Goal: find the pressure that brings the mean nearest-neighbour distance of LiCl (rock salt) to 2.4395 Å, give or take 0.0060 Å. Method: PET-OMAD-S, code: UPET. Only 0, 2.5, 5 and 7.5 GPa are available as settings for a run.

We start at 2.5 GPa and get 2.4827 Å. The value so far is too high. Since pressure usually brings the atoms closer together, the next setting to try is 7.5 GPa, which gives 2.4082 Å. A linear estimate from the last two runs points to about 5.4 GPa. We run at the closest available setting, 5 GPa, and get 2.4393 Å. This is close enough to the target of 2.4395 Å, and the search stops after three runs.